Candidates: 13 crystals that contain zirconium. The volume per atom of each is calculated in turn with PBEsol in VASP until one reaches 16.428 Å³ within 0.400 Å³. The mean atomic mass of each candidate is already known and is listed below.

| candidate | mean atomic mass (u) |
|---|---|
| Zr2AlRh4Pb (R-3m) | 104 |
| Zr5Hf (P6/mmm) | 106 |
| ScZr2N3 (Immm) | 45 |
| SrZrTiPbO6 (F-43m) | 53 |
| ZrHfTiGeO8 (I-4) | 43 |
| ZrTi2WGe4 (I-4m2) | 83 |
| ZrSi2SnO8 (Immm) | 33 |
| Sr2ZrOsO6 (P4/mmm) | 55 |
| ZrTa3Si4C8 (I-4m2) | 53 |
| ZrTiH4 (P4/mmm) | 24 |
| ZrTi (Pmmn) | 70 |
| Zr2Ta3C5 (I4/mmm) | 79 |
| ZrHfV2O8 (P422) | 42 |

The choice of candidate follows a trend seen in earlier results for crystals that contain zirconium. There, a higher mean atomic mass mostly comes with a larger volume per atom. ZrTa3Si4C8 is calculated first. Its volume per atom is 12.469 Å³. Since the value falls short of the target, Zr2Ta3C5 is chosen next for its higher mean atomic mass of 79 u. Result: 11.615 Å³. Contrary to expectation, the result for Zr2Ta3C5 moved away from the target. This shows that the mean atomic mass does not account for everything. The search continues from here. Since the value falls short of the target, Zr2AlRh4Pb is chosen next for its higher mean atomic mass of 104 u. Result: 16.494 Å³. This crystal is the one sought. The search is complete.